The question is at which strain along [001] under uniaxial stress the volume per atom of ZnS (zinc blende) reaches 19.675 Å³, within 0.009 Å³. I answered it with Stillinger-Weber calculations in LAMMPS. The only settings I can do runs at are -2, -1, 0, +1 and +2 %.

I started at −1 % and got 19.708 Å³.

The current value is too high. I went to −2 % because stretching a crystal usually gives it more volume, and that run returned 19.675 Å³. That is within the tolerance, so I stopped there.